Question: which of 8 crystals that contain selenium reaches a minimum direct gap of 0.43 eV, to within 0.03 eV? Candidates are run one after another with PBEsol in FLEUR. These calculations start from structures that were relaxed with r2SCAN+D3(BJ) beforehand.

Here is the mean atomic mass of every candidate, known beforehand:

```
candidate          mean atomic mass (u)
ScInSe3 (P3m1)                       79
In2TeSe (P-3m1)                     109
BiSbTeSe2 (R3m)                     123
GaSe (P6_3/mmc)                      74
Mo2Se3S (P3m1)                       77
Bi2Se3 (R-3m)                       131
Ga4In4Se7S (P3m1)                    83
HfPtSe2S2 (P3m1)                     99
```

Since earlier results for crystals that contain selenium show a higher mean atomic mass mostly going with a smaller minimum direct gap, the search follows that pattern when choosing candidates. First up is Bi2Se3. Its minimum direct gap comes out at 0.27 eV. Since that is too low, we pick BiSbTeSe2, whose mean atomic mass is lower at 123 u. Its result is 0.42 eV. This is the crystal the search was after, found after two runs.